The aim is a transverse strain of -0.78 % for Lu3ScSb4 (Pm-3m), within 0.08 %, by changing the strain along [111] under uniaxial stress. Each setting was calculated with r2SCAN, using VASP 6.6.1. One thing to be aware of is that the setting cannot be varied freely. Runs are possible at -3, -1.5, +1.5 and +3 % and at no other values.

Starting at +3 %, the value is -0.98 %. The current result is too low, and a crystal that is stretched in one direction usually shrinks across it. Putting those two together, the next setting to try was -1.5 %. It gave 0.57 %.

Now the target is caught between -1.5 % and +3 %, so +1.5 % comes next. It gives -0.57 %. Neither +1.5 % nor +3 % gives a value within the tolerance, although the target of -0.78 % lies between their results and they are adjacent settings. The closest is +3 %, with -0.98 %. A linear estimate places the target at about +2.3 %.

Below are all the runs described above, listed in the order I made them.

```
strain (%)  transverse strain (%)
3                           -0.98
-1.5                         0.57
1.5                         -0.57
```